This section determines the biaxial strain in the (0001) plane for which GaB5PN5 (P3m1) has a mean nearest-neighbour distance of 1.626 Å, with a tolerance of 0.001 Å. The calculations were done with UPET at the PET-OMat-S level. Runs are limited to -2.4, -1.2, 0, +1.2 and +2.4 %.

A first calculation at 0 % yields 1.619 Å. So far the value is too low. It is known that stretching a crystal usually moves its atoms apart. The next setting is therefore +1.2 %, which gives 1.623 Å. A straight line through the last two runs reaches the target at about +2.1 %. The nearest available setting is +2.4 %, which gives 1.627 Å. The deviation from the target is within the tolerance, which ends the search.